**Search over share of Hf replaced by Zr for a chosen effective electron mass of HfO2 (P4_2/nmc)**

Aim of these runs: find the share of Hf replaced by Zr at which the effective electron mass of HfO2 (P4_2/nmc) comes to 0.873 mₑ within 0.005 mₑ. Method: r2SCAN, program: VASP. Structure relaxation was done earlier, with PBEsol. My calculations are restricted to 0, 25, 50, 75 and 100 %, so the answer has to come from those runs.

Run 1, at 100 %, gives 0.814 mₑ.

My first run was at one end of the range of settings, and its value came out too low. That leaves only settings on one side, so I ran 75 % next. It gives 0.843 mₑ.

The linear estimate from the last two runs is about 49 %. Nearest setting available: 50 %. Result: 0.856 mₑ.

Taking the last two points as a straight line puts the target at roughly 17 %, so I go to 25 %, the nearest setting. It gives 0.871 mₑ.

That is within the tolerance, so I stop here after four runs.